### Finding the pressure that gives ZrTaSiGe (Pmm2) a target mean nearest-neighbour distance

We want to find the pressure that brings the mean nearest-neighbour distance of ZrTaSiGe (Pmm2) to 2.61 Å, give or take 0.01 Å, using PBE in GPAW 26.7.0. Runs can be done at 0, 4, 8 and 16 GPa, but not at any setting in between or beyond.

The search begins at 0 GPa, with a result of 2.68 Å. The value we have is too high, and we know that pressure usually brings the atoms closer together. That points us to 4 GPa. This run gives 2.66 Å. A straight line through the last two runs reaches the target at about 14.0 GPa. The nearest available setting is 16 GPa, which gives 2.61 Å. This result is close enough, so no further runs are needed.